For In3Co (P4_2/mnm), we seek the biaxial strain in the (001) plane at which the strain normal to the plane equals 0.90 % within 0.20 %, using PET-OMAD-S calculations in UPET. For reference, the available settings are -1.5, -0.75, +0.75 and +1.5 %, and no others.

A first run is made at -1.5 %. The result is 1.89 %. The value so far is too high. Since a crystal that is stretched in a plane usually gets thinner across it, the next run moves to -0.75 %, which gives 0.93 %. This lies within the tolerance, so the search ends after two runs.